Finding the biaxial strain in the (100) plane at which ScAlInN3 (C2/m) reaches a target volume per atom

We wanted to find the biaxial strain in the (100) plane at which the volume per atom of ScAlInN3 (C2/m) came to 10.600 Å³, within 0.020 Å³, and answered this with LDA calculations in VASP. Calculations were limited to the settings -3.6, -2.4, -1.2 and 0 %.

A first run was made at -3.6 %. It gave 10.197 Å³. Given a value that was too low, and given that stretching a crystal usually gives it more volume, the search moved to -1.2 %. The calculation returned 10.468 Å³. From the last two runs, a linear estimate put the target at about 0.0 %. The nearest setting we could use was 0 %. It gave 10.612 Å³. With the result inside the tolerance around the target of 10.600 Å³, the search finished after three runs.

The runs, in the order in which they were made, were as follows.

<table>
<tr><th>strain (%)</th><th>volume per atom (Å³)</th></tr>
<tr><td>-3.6</td><td>10.197</td></tr>
<tr><td>-1.2</td><td>10.468</td></tr>
<tr><td>0</td><td>10.612</td></tr>
</table>